So here's the problem: for GaAs (zinc blende), what strain along [110] under uniaxial stress gives a mean nearest-neighbour distance of 2.4404 Å, to within 0.0010 Å? We'll work it out with rSCAN calculations in GPAW 26.7.0. The set of possible runs is limited to -2.4, -1.2, 0, +1.2 and +2.4 %.

So first we try +1.2 %. That gives 2.4604 Å. The current value is too high. It is known that stretching a crystal usually moves its atoms apart. Following that, the next setting is 0 %, with a result of 2.4598 Å. Right direction, not far enough. So we continue to −1.2 % and get 2.4500 Å. A straight line through the last two results hits the target at roughly −2.4 %. The nearest setting to that is −2.4 %, which gives 2.4406 Å. So the result falls within the tolerance, and the search is finished after four runs.